We want to find the biaxial strain in the (110) plane at which AlBP2 (P-4m2) has a minimum direct gap of 0.421 eV, allowing a tolerance of 0.010 eV. The calculations use PBEsol in Quantum ESPRESSO 7.5. We were able to run the calculations at -2.25, -1.5, -0.75 and 0 %, and at no other settings.

A first calculation at 0 % gives a value of 0.588 eV. The starting setting was at one end of the range, and the value it produced is too high. This leaves only settings on one side to try. We therefore continue with -1.5 %, which yields 0.428 eV. The search is therefore complete after two runs.